Sought is the share of Ca replaced by Mg at which Ca4LiB3N6 (Im-3m) has a lattice parameter a of 6.95 Å, within 0.02 Å. Calculations with r2SCAN in the unnamed code are used. Calculations can be carried out only at 0, 25, 50, 75 and 100 %.

The first run, at 0 %, gives 7.09 Å. A result above the target was obtained at the very first setting, which lay at one end of the range. Only one direction was therefore left open, and 25 % was run next, giving 6.95 Å. With this, 6.95 Å is matched within the tolerance after two runs, and the search is closed.